Adjusting the mean nearest-neighbour distance of Al3Cu2Ag (P2/m) by varying the shear strain between [100] and [010]

This section shows how the shear strain between [100] and [010] needed for a mean nearest-neighbour distance of 2.615 Å in Al3Cu2Ag (P2/m) can be found by calculation. We accept a deviation of 0.001 Å and use PBEsol in SIESTA. It should be kept in mind that runs are possible at 0, +0.75, +1.5 and +2.25 % and at no other settings.

At 0 %, the calculated value is 2.619 Å. Since the first run sat at the edge of the available settings and its value was too high, the remaining settings all lie on one side. Of these, +0.75 % is tried next and gives 2.615 Å. The value agrees with the target of 2.615 Å within the tolerance, which concludes the search after two runs.